Among 9 crystals of space group P3m1, one is sought whose volume per atom equals 13.113 Å³, to within 0.700 Å³. Candidates are calculated one after another with PET-OMat-S, using UPET.

The candidates and their known values of the mean atomic mass are presented in the following table.

```
candidate    mean atomic mass (u)
Ag2BrCl                     82.77
Cd4Hg2Se3S3                 98.66
Zn6Te2SeS3                  68.55
TiTa2WC2N2                  80.71
AlCoAg2                     75.41
Ge5Sn                       80.31
CrMoCN                      43.49
AlInAsP3                    51.61
TiMoN                       52.61
```

In crystals of space group P3m1, a higher mean atomic mass has usually been associated with a larger volume per atom. This observation, limited to crystals of space group P3m1, guides the order in which candidates are examined.

1. The search begins with Cd4Hg2Se3S3, for which the calculation gives 28.296 Å³.
2. Since the value exceeds the target, the search turns to a crystal with a lower mean atomic mass, namely Zn6Te2SeS3 (68.55 u). The result is 23.805 Å³.
3. As the result is too high, CrMoCN is chosen next, its mean atomic mass of 43.49 u being lower. It produces 9.378 Å³.
4. A linear estimate based on the last two calculations gives a mean atomic mass of approximately 49.98 u. The search continues with AlInAsP3, whose mean atomic mass of 51.61 u is the nearest available, and obtains 23.292 Å³.

The search ended without a match. The results obtained and the rule that guided the search indicate that the sought crystal would have a mean atomic mass between 43.49 u and 51.61 u, yet none of the remaining candidates falls within that range. The closest result was that of CrMoCN, at 9.378 Å³.